Locating the biaxial strain in the (0001) plane at which SrCaO2 (R-3m) reached the desired volume per atom

In this section, the biaxial strain in the (0001) plane was sought at which the volume per atom of SrCaO2 (R-3m) reached 15.360 Å³ to within 0.040 Å³. The runs were made with PBEsol in SIESTA 5.4.2. Only the settings -2, -1, 0, +1 and +2 % were open to calculation.

The search began at -1 %, where the value came out at 14.952 Å³.

The value obtained so far was too low. Since stretching a crystal usually gives it more volume, the next run used 0 %, which gave 15.161 Å³.

A straight line through the two most recent runs met the target at roughly +1.0 %. Since +1 % was the nearest available setting, it was taken next. It gave 15.368 Å³.

It fell within the tolerance, so the search stopped at this point.

The runs described above are listed in the table below in the order in which they were carried out.

| strain (%) | volume per atom (Å³) |
|---|---|
| -1 | 14.952 |
| 0 | 15.161 |
| 1 | 15.368 |